# Search among crystals that contain zinc by minimum direct gap

A minimum direct gap of 1.17 eV, within 0.10 eV, is the target for a search among 14 crystals that contain zinc. Each candidate is calculated in turn with LDA in SIESTA. All structures had previously been relaxed using PBE.

Known values of mean atomic mass for all candidates are given in the following table.

| candidate | mean atomic mass (u) |
|---|---|
| HfZnF6 (Fm-3m) | 44.73 |
| MgZnSeS (P3m1) | 50.18 |
| NaZnHCl2 (Pmmm) | 32.06 |
| ZnPbSeS (Pmm2) | 95.90 |
| Mg2Zn2TeSe3 (P3m1) | 67.99 |
| ZnGa2Se4 (I-42m) | 74.39 |
| Zn5SeS4 (R3m) | 53.41 |
| MgZnGa4O8 (F-43m) | 35.47 |
| Zn3Se2S (P3m1) | 64.36 |
| Sc2ZnSe4 (I-42m) | 67.31 |
| Zn3CdO4 (P-4m2) | 46.57 |
| ZnSiO3 (R32) | 28.29 |
| ZnPbSeS (R3m) | 95.90 |
| ZnCdSeS (P3m1) | 72.21 |

Earlier results for crystals that contain zinc show that those with a higher mean atomic mass mostly have a smaller minimum direct gap. For crystals that contain zinc, this is used to guide the choice.

1. The minimum direct gap of Zn5SeS4, taken first, comes out as 1.44 eV.
2. A higher mean atomic mass is sought because the last value is too high. The candidate Zn3Se2S (64.36 u) is taken and gives 1.23 eV.

This crystal is therefore the one sought, and the search ends after two runs.